### Tuning the density of MgTe (wurtzite) through the biaxial strain in the (0001) plane

In this exercise we ask at which biaxial strain in the (0001) plane the density of MgTe (wurtzite) reaches 3.609 g/cm³, within 0.004 g/cm³. We answer the question with PET-OMat-S calculations in UPET 0.3.1. Keep in mind that runs are available only at -1, -0.5, 0, +0.5 and +1 %, so the answer has to be one of these values.

Our first run is at 0 %, and it comes out at 3.654 g/cm³. Our current result is too high, and we know that stretching a crystal usually lowers its density. This tells us which side of the range to search, and the next run, with +0.5 %, gives 3.632 g/cm³. Fitting a straight line through the last two runs, we expect the target at about +1.02 %, so the next run is at +1 %, the nearest possible setting. It gives 3.610 g/cm³. The result is within the accepted tolerance, so we can stop.